At which strain along [11-20] under uniaxial stress does the volume per atom of AlGa2SbAs2 (P3m1) come to 24.769 Å³, within 0.020 Å³? This is answered with calculations in GPAW, using PBEsol. Runs can be carried out at -3, -2, -1 and 0 % and at no other settings.

The first run is at 0 %. It gives 25.001 Å³.

The current value is too high. From physics, stretching a crystal usually gives it more volume. The search therefore moves to -1 %. This run gives 24.887 Å³.

A straight line through the two latest runs suggests about -2.0 %. The run is made at -2 %, the closest available setting. It gives 24.756 Å³.

The result falls inside the tolerance. The search is complete.

Here is the complete list of runs described above. They appear in the order in which they were carried out.

| strain (%) | volume per atom (Å³) |
|---|---|
| 0 | 25.001 |
| -1 | 24.887 |
| -2 | 24.756 |